Which of 9 crystals of two elements had a longitudinal speed of sound of 5.64 km/s, within 0.10 km/s? To find out, we calculated the longitudinal speed of sound of one candidate at a time, using PET-MAD-S 1.6 in UPET.

We already had the mean atomic mass of all candidates, as shown in the table below.

| candidate | mean atomic mass (u) |
|---|---|
| Au2Pb (cubic Laves) | 200.4 |
| BP (zinc blende) | 20.9 |
| AlRu3 (Immm) | 82.5 |
| TaAs2 (I4/mmm) | 110.3 |
| Ti3S4 (P6_3/m) | 38.8 |
| Ge5C3 (P-43m) | 49.9 |
| RuAs2 (Pnnm) | 83.6 |
| SiSn (wurtzite) | 73.4 |
| Al7Mo (Pm-3) | 35.6 |

We used a trend seen in earlier results for crystals of two elements: those with a higher mean atomic mass mostly had a lower longitudinal speed of sound. This guided which candidate we picked.

We began with Al7Mo and obtained a longitudinal speed of sound of 7.25 km/s. The result was above the target. We therefore picked AlRu3, with a higher mean atomic mass of 82.5 u, and got 6.36 km/s. From a linear estimate through the last two points, the target lay near a mean atomic mass of 120.4 u. The nearest candidate left was TaAs2, with 110.3 u. Its result was 4.79 km/s. The last two results defined a straight line, which met the target at a mean atomic mass of about 95.2 u. We chose RuAs2 (83.6 u) as the closest match and obtained 6.05 km/s. At this point the search stopped without a match. Based on the results so far and the rule that guided the search, the crystal we wanted should have had a mean atomic mass between 83.6 u and 110.3 u, but none of the untried candidates fell in that range. The closest result came from RuAs2, with 6.05 km/s.